The task is to pick, from 8 crystals of space group Cmm2, the one whose volume per atom is 13.16 Å³ within 0.60 Å³. We work through the candidates one by one, using PET-OMat-S in UPET.

The table below gives the mean atomic mass of each candidate, which we know beforehand.

```
candidate    mean atomic mass (u)
Ca2MgZnI2N2                  56.5
Ca2MgHgI2N2                  73.4
NbVIr2O8                     54.7
NbIrRu2O8                    51.3
Al5Co3Cu4                    47.2
Ca2MgCdI2N2                  62.3
TaAgW2                      164.1
Si5Sn2C                      48.7
```

Among crystals of space group Cmm2, earlier results show that the volume per atom is mostly larger when the mean atomic mass is higher. This guides our choice of candidate.

Our first calculation is for Si5Sn2C, with a result of 20.74 Å³. To bring the value down toward the target, we try Al5Co3Cu4, with a lower mean atomic mass of 47.2 u. The result is 13.21 Å³. We are now close enough to the target of 13.16 Å³, and this crystal is the one we wanted.